Calculations with PBEsol in VASP 6.6.1 are used to identify which of 11 crystals of space group I4/mmm reaches a mean nearest-neighbour distance of 2.3906 Å, within 0.0500 Å, by taking the candidates one at a time. The following table gives the known mean atomic mass of each candidate.

| candidate | mean atomic mass (u) |
|---|---|
| La2Sb | 133 |
| Mn2TlS2 | 76 |
| Pb3TeSe2 | 151 |
| Ga3InN4 | 48 |
| MgIn2O4 | 45 |
| Cd4SnSe5 | 96 |
| BaC2 | 54 |
| TiTaGe | 100 |
| MgSc2O4 | 25 |
| FeSiGe | 52 |
| Y2Ti2S2O5 | 38 |

Since earlier results for crystals of space group I4/mmm show that a higher mean atomic mass mostly goes with a larger mean nearest-neighbour distance, the mean atomic mass of each candidate serves as a guide in choosing which one to try.

For the first candidate, Y2Ti2S2O5, the mean nearest-neighbour distance is found to be 2.1425 Å. Since the value lies below the target, we turn to a crystal with a higher mean atomic mass, namely BaC2 with 54 u, and obtain 1.8268 Å. BaC2 brings the value further from the target, contrary to the guide. The mean atomic mass is therefore not all that counts, and the search continues. Because the last value is too low, the next candidate should have a higher mean atomic mass. TiTaGe, at 100 u, is chosen and yields 2.6166 Å. A linear estimate from the last two results places the target at a mean atomic mass of roughly 87 u. Among those left, Cd4SnSe5, with 96 u, is nearest, and its result is 2.8070 Å. Contrary to the rule of thumb, Cd4SnSe5 takes us further from the target. The mean atomic mass evidently does not decide everything, and we carry on. Because the last value is too high, the next candidate should have a lower mean atomic mass. Mn2TlS2, at 76 u, is chosen and yields 2.4092 Å. This crystal is therefore the one the search was looking for.